**A target effective hole mass among crystals that contain indium**

The task is to find, among 9 crystals that contain indium, a crystal whose effective hole mass is 0.44 mₑ to within 0.03 mₑ. Candidates are computed one by one with r2SCAN+rVV10 in VASP. We already have the band gap for each candidate from previous calculations:

```json
[
  {"candidate": "InBAsN (Amm2)", "band gap (eV)": 1.23},
  {"candidate": "Y3Sc2In3N8 (Cm)", "band gap (eV)": 1.56},
  {"candidate": "LiInSe2 (Pna2_1)", "band gap (eV)": 2.16},
  {"candidate": "YScAlInN4 (P2/m)", "band gap (eV)": 1.85},
  {"candidate": "GaInSe3 (R3m)", "band gap (eV)": 0.73},
  {"candidate": "Ga2In2AsP3 (Pm)", "band gap (eV)": 0.67},
  {"candidate": "InHO2 (Pmn2_1)", "band gap (eV)": 2.57},
  {"candidate": "ScInSi2O7 (C2)", "band gap (eV)": 4.28},
  {"candidate": "InB2N3 (Fmm2)", "band gap (eV)": 2.49}
]
```

We choose with a rule drawn from earlier results for crystals that contain indium: a larger band gap mostly means a larger effective hole mass.

Our first choice is YScAlInN4. Its effective hole mass is 0.83 mₑ. The result lies above the target. We therefore move to Y3Sc2In3N8, with a smaller band gap of 1.56 eV, and obtain 0.56 mₑ. The linear estimate from the last two results places the target near a band gap of 1.43 eV. The closest remaining candidate is InBAsN, at 1.23 eV, which yields 0.25 mₑ. It is worth recording where this search finishes. The bounds on the band gap are 1.23 eV and 1.56 eV, fixed by the results so far and by the guiding rule, and no untried crystal falls between them. The best we managed was 0.56 mₑ, for Y3Sc2In3N8, after three runs in total.